## Matching a wanted change in volume per atom within point defects in crystals that contain oxygen

We search 13 point defects in crystals that contain oxygen for a change in volume per atom of 1.40 %, within 0.20 %. Each candidate is calculated in turn with PBEsol in VASP.

For each candidate, the distance to the site's neighbours is known from earlier work. The table collects these results.

```
candidate	crystal structure	defect	mean distance to neighbours (Å)
HfTi3O8	Cmmm	6.25% N	2.021
K3Mo2IO7	P6_3/mmc	W-doped, cell of 26 atoms	1.795
ReW3O12	P4/mmm	H-doped, cell of 32 atoms	1.922
IrO2	Pa-3	Nb-doped, cell of 24 atoms	2.023
ZnCdO2	P3m1	Cl-doped, cell of 36 atoms	2.541
AlGa3O6	R3	In-doped, cell of 40 atoms	2.127
MgAlInO4	R3m	Na-doped, cell of 28 atoms	2.146
CeRuPO	P4/nmm	12.5% N	2.276
Li2O	R-3m	Cd-doped, +1.6% biaxial strain in the (111) plane, cell of 24 atoms	2.293
Sr2TiO4	I4/mmm	Zr-doped, cell of 35 atoms	2.056
RbTaO3	C2/m	8.33% N	2.019
Ca3PbO	Pm-3m	Cl-doped, cell of 35 atoms	2.653
NdBi2BrO4	P4/mmm	Pb-doped, cell of 32 atoms	2.405
```

Among point defects in crystals that contain oxygen, earlier results link a larger distance to the site's neighbours to a larger change in volume per atom in most cases. This guides the search.

Zr-doped Sr2TiO4 is calculated first. It gives 2.63 %.

This lies above the target. We therefore try H-doped ReW3O12, whose distance to the site's neighbours is smaller, at 1.922 Å. Its result is −0.38 %.

A straight line through the last two results puts the target at a distance to the site's neighbours of about 2.001 Å. Of the crystals left, RbTaO3 with 8.33% N comes nearest, with 2.019 Å. It gives 0.97 %.

The last two results suggest, on a straight line, a distance to the site's neighbours of about 2.050 Å. So Nb-doped IrO2 comes next, with 2.023 Å. It gives 1.29 %.

This is the crystal that was looked for. The search took four runs.